This entry looks for a volume per atom of 10.8 Å³, to within 0.4 Å³, among 8 crystals that contain boron, calculating one candidate at a time with r2SCAN in the unnamed plane-wave code.

For guidance, the table gives the known mean atomic mass of every candidate.

```
candidate         mean atomic mass (u)
GaAg2BTeSe3 (P1)                    83
B4AsN3 (P-43m)                      20
Ga2Ni6B (P-62m)                     56
SrPt6B2 (P6/mmm)                   142
ScBO3 (R-3c)                        21
Zr4In2BO (P-3m1)                    78
Sc3BN4 (I4/mmm)                     25
AlBN2 (Cm)                          16
```

Earlier results for crystals that contain boron show that those with a higher mean atomic mass mostly have a larger volume per atom. This guides the choice among the candidates.

Starting with SrPt6B2, the result is 16.8 Å³.

Above target, so the next pick is GaAg2BTeSe3, whose mean atomic mass, 83 u, is lower. Result: 23.2 Å³.

Against expectation, GaAg2BTeSe3 lands further from the target. Clearly mean atomic mass is not the only factor, and the search continues. With the value too high, AlBN2 comes next for its lower mean atomic mass of 16 u, and it gives 8.7 Å³.

The two most recent results, joined by a straight line, point to a mean atomic mass of roughly 26 u. Sc3BN4, with 25 u, is the nearest remaining candidate, and its calculation gave 10.5 Å³.

Close enough to 10.8 Å³. This crystal is the one, found after four runs.